Which of 9 films that contain oxygen has an ionisation energy of 7.797 eV, within 0.100 eV? The ionisation energy is calculated with revPBE in Quantum ESPRESSO 7.5 for one candidate at a time. The structures entering these calculations are those obtained earlier by relaxation with PBE.

For each candidate the band gap is already known from earlier work of this kind and appears in the table that follows.

```
candidate,crystal structure,film,band gap (eV)
SiO2(001),rutile,5.4 Å,4.3
AlGaO3(100),–,"12 Å, Al at the surface",3.1
ZrHfO4(010),Cmmm,13.8 Å,3.5
KLaPdO3(100),C2/m,19.6 Å,0.3
Y2O3(11-20),P-3m1,11.0 Å,2.7
La2O3(0001),P-3m1,6.2 Å,3.9
AlGa2InO6(100),–,"12 Å, In at the surface",2.4
ZnO(110),–,"10 Å, Zn at the surface",1.2
ScAlGa2O6(100),–,"12 Å, Sc at the surface",3.4
```

Since earlier results for films that contain oxygen mostly pair a larger band gap with a higher ionisation energy, the candidates are chosen accordingly.

First, Y2O3(11-20) is calculated. Its ionisation energy comes out as 4.161 eV. Too low a result calls for a larger band gap. The choice falls on SiO2(001), whose band gap is 4.3 eV, and it gives 7.746 eV. The result agrees with 7.797 eV within the tolerance, which identifies this crystal as the one sought.